We want to find the biaxial strain in the (0001) plane at which the density of InAsO4 (P3_121) reaches 4.68 g/cm³, within 0.01 g/cm³. To answer this, we run PBEsol calculations in Quantum ESPRESSO 7.5. Calculations can be run only at the settings 0, +0.8, +1.6 and +2.4 %.

At 0 %, the first calculation yields 4.70 g/cm³. The result is too high. Physics helps with the next choice here: stretching a crystal usually lowers its density. Following this, we move to +0.8 %, which gives 4.64 g/cm³. At this point the search stops. The results for 0 % and +0.8 %, two adjacent settings, enclose the target of 4.68 g/cm³, but neither is within the tolerance, and no setting lies between them. Of the two, 0 % comes closest with 4.70 g/cm³. Interpolating linearly, one would expect the target near +0.27 %.